Using MACE at the MACE-MPA-0 level, we search for the biaxial strain in the (11-20) plane at which the mean nearest-neighbour distance of AlInO3 (R3m) equals 1.939 Å within 0.002 Å. In the present work, only the settings -3, -2, -1 and 0 % were accessible to calculation.

The first run, at 0 %, gives 1.954 Å. The current value is too high. As stretching a crystal usually moves its atoms apart, the appropriate next setting is -1 %, for which the calculation returned 1.939 Å. This falls within the tolerance, and the search is accordingly concluded.